**Effect of strain along [100] under uniaxial stress on the volume per atom of SiGe2Pb (P-4m2)**

The strain along [100] under uniaxial stress at which SiGe2Pb (P-4m2) attains a volume per atom of 27.271 Å³, within 0.020 Å³, is sought through calculations with PET-OMat-S in UPET. Results are available solely for -1.2, 0, +1.2 and +2.4 %.

The search starts at 0 %, with 27.157 Å³. It is known that stretching a crystal usually gives it more volume. As the value obtained so far is too low, +1.2 % is chosen next and yields 27.278 Å³. The target of 27.271 Å³ is thus met within the tolerance. Interpolation between the runs places the exact value of 27.271 Å³ at about +1.13 %.